The aim was to identify, among 14 crystals that contain tellurium, a crystal whose band gap is 2.42 eV to within 0.10 eV, with each candidate calculated in turn by GLLB-SC in GPAW. Prior to these calculations, all structures were relaxed with PBE. Each candidate's mean atomic mass, known in advance, is listed below.

```
candidate        structure  mean atomic mass (u)
Mg4Te2SeS               Pm                 57.93
Pb4TeSe2S               Pm                143.30
SnPbTeS                R3m                121.39
CdTe           zinc blende                120.00
Zn3Hg3TeSe3S2         P31m                102.21
ZnCdHgTe3             P3m1                126.86
SiGe2PbTe5              Cm                113.17
MgTe             rock salt                 75.95
Cd4Te3S              P-43m                108.06
MoTe3O12               R-3                 41.92
Zn2CdHgTe4              Cm                119.27
Mg4Cd2Te3Se2S           Cm                 74.57
Cd2TeSe              P-4m2                107.85
TiCdCu2Te4           I-42m                 99.72
```

Among crystals that contain tellurium, a higher mean atomic mass has mostly gone with a smaller band gap in earlier results, and the choice of candidates is guided by this.

The first candidate is Mg4Te2SeS, with a calculated band gap of 3.43 eV. As the result is too high, MgTe was taken next because of its higher mean atomic mass, 75.95 u, and it gives 1.80 eV. On a linear estimate, the target should be met at a mean atomic mass near 69.10 u. Mg4Cd2Te3Se2S, with a mean atomic mass of 74.57 u, is the nearest of the remaining crystals and gives 2.40 eV. This crystal is therefore the one that was looked for, and the search ends after three runs.